The question is which of 9 crystals that contain tellurium has a mean nearest-neighbour distance of 2.7567 Å, within 0.0200 Å. The mean nearest-neighbour distance is calculated with r2SCAN+rVV10 in VASP 6.6.1, one candidate at a time. What is known beforehand is the mean atomic mass of each candidate, as given below.

```
candidate    structure  mean atomic mass (u)
Cd3Te2Se         P-3m1                 111.9
Ga2TeS2         I4_1md                  66.2
Pb2TeSe         P2_1/m                 155.2
Sn4Te2Se3O3         Pm                  84.6
W2Mo2Te5Se3       P3m1                 119.5
MoTeS              R3m                  85.2
Na2Cu2TeSe        P4mm                  63.3
ReTe2Cl12          P-1                  57.8
IrTe6Br3          R-3c                 119.8
```

For crystals that contain tellurium, earlier calculations indicate that where the mean atomic mass is higher, the mean nearest-neighbour distance is mostly larger as well. This trend steers the search.

First to be calculated is Na2Cu2TeSe, which comes out at 2.7167 Å.

To bring the result up, a crystal with a higher mean atomic mass is needed, and Ga2TeS2, with a mean atomic mass of 66.2 u, gives 2.3421 Å.

For Ga2TeS2 the result departed from the target against expectation, showing that the mean atomic mass is only part of the picture. The search carries on from here. Since the result lies below the target, the next candidate should have a higher mean atomic mass. The crystal W2Mo2Te5Se3, with 119.5 u, gives 2.6349 Å.

As the result is too low, the search moves to a higher mean atomic mass and takes IrTe6Br3 (119.8 u), which comes out at 2.7550 Å.

The value is close enough to the target of 2.7567 Å, so the search ends with this crystal.